A target ionisation energy among films with (11-20) faces

There are 12 films with (11-20) faces to choose from. We look for one with an ionisation energy of 4.44 eV, within 0.05 eV, calculating one candidate at a time with RPBE in VASP. A separate relaxation with PBEsol supplied the crystal structures.

The table below lists the band gap of each candidate, as known from earlier calculations.

| candidate | crystal structure | film | band gap (eV) |
|---|---|---|---|
| CdPbSe2(11-20) | R-3m | 8.3 Å | 1.13 |
| GaInSb2(11-20) | P3m1 | 8.9 Å | 0.98 |
| Al2AsP(11-20) | R3m | 11.8 Å | 1.12 |
| ScAlO3(11-20) | R3c | 10.1 Å | 3.99 |
| MgTiAu2Ge2(11-20) | R3m | 4.3 Å | 0.23 |
| CuAgBr2(11-20) | R3m | 8.1 Å | 1.24 |
| GaBAs2(11-20) | R3m | 7.4 Å | 0.65 |
| GaBP2(11-20) | P3m1 | 3.5 Å | 1.31 |
| ScAgS2(11-20) | R3m | 7.4 Å | 1.74 |
| InN(11-20) | wurtzite | 3.5 Å | 1.11 |
| AlBSbAs(11-20) | R3m | 7.7 Å | 0.60 |
| Si3Ge(11-20) | R3m | 7.8 Å, H-capped | 1.25 |

In earlier results for films with (11-20) faces, the band gap and the ionisation energy mostly rise together, so a larger band gap points to a higher ionisation energy. This rule informs the choice.

A first calculation for GaBP2(11-20) gives an ionisation energy of 5.50 eV. Too high a result points to a crystal with a smaller band gap. The choice is MgTiAu2Ge2(11-20), with 0.23 eV. It yields 4.37 eV. A linear estimate gives a band gap of about 0.30 eV for the target. Of the candidates left, AlBSbAs(11-20) lies closest, at 0.60 eV. It gives 4.87 eV. The rule that guided the search, together with the results obtained, points to a band gap between 0.23 eV and 0.60 eV. No candidate that remains untried has a band gap in this range. The search therefore ends here without a result. Of the crystals computed, MgTiAu2Ge2(11-20) came closest, with 4.37 eV.